I want to find the strain along [010] under uniaxial stress at which GeSnSe4 (P2_1/c) has a volume per atom of 25.66 Å³, within 0.01 Å³. For this I use PBEsol in Quantum ESPRESSO 7.5. My calculations are limited to the following settings: -0.8, 0, +0.8 and +1.6 %.

Starting at +0.8 %, I find 25.85 Å³. I have a value that is too high. Because stretching a crystal usually gives it more volume, the next setting to try is -0.8 %, and it yields 25.66 Å³. That is within the tolerance, so I stop here.